### Finding the pressure that gives Cs2Pb2Br3Cl3 (P-4m2) a chosen lattice parameter a

Aim: find the pressure at which Cs2Pb2Br3Cl3 (P-4m2) has a lattice parameter a of 5.630 Å, within 0.020 Å. Method: r2SCAN, run in the unnamed code. Runs are possible only at 0, 1, 2 and 4 GPa.

The first run, at 2 GPa, gives 5.669 Å. So far the result is too high. It is known that pressure usually shortens the lattice parameters. The search therefore moves to 4 GPa, which gives 5.563 Å. No setting meets the tolerance. The target of 5.630 Å lies between the results for 2 GPa and 4 GPa, which are neighbouring settings, but neither is close enough. The nearer is 2 GPa, at 5.669 Å. A straight line between the two results reaches 5.630 Å at about 2.7 GPa.